# Searching crystals that contain sulfur for a target longitudinal speed of sound

The aim is to find, among 12 crystals that contain sulfur, one with a longitudinal speed of sound of 4.466 km/s to within 0.070 km/s. I compute the longitudinal speed of sound for one candidate at a time using MACE-MPA-0 in MACE 0.3.16. I use the known mean atomic mass of the candidates, given below, to guide the search.

```
candidate,structure,mean atomic mass (u)
YS,rock salt,60.5
CdCu2SnSe2S2,Fmm2,72.5
MgZn2HgS4,P3m1,60.5
Zn2SeS,P-4m2,60.4
SiGeS4,P2_1,38.2
MgZnAl4S8,F-43m,32.4
AlGaAg2S4,I-4,55.1
MnZnCd2S4,Cm,59.2
TiNiS2,Imm2,42.7
Zr2Ti2SeS7,Cm,48.5
AlAgSeS,I2_12_12_1,61.5
Sn4Te2SeS5,Cm,80.8
```

Earlier results for crystals that contain sulfur show that those with a higher mean atomic mass mostly have a lower longitudinal speed of sound. I use this trend to guide the choice of the next candidate.

Sn4Te2SeS5 is calculated first and gives 3.397 km/s. Too low. A crystal with a lower mean atomic mass comes next, namely AlAgSeS at 61.5 u, which gives 4.130 km/s. A linear estimate from the last two points gives a mean atomic mass of about 52.7 u. I therefore calculate AlGaAg2S4, with 55.1 u the closest remaining, and get 4.465 km/s. I find the target of 4.466 km/s met by AlGaAg2S4, with 4.465 km/s, after three runs.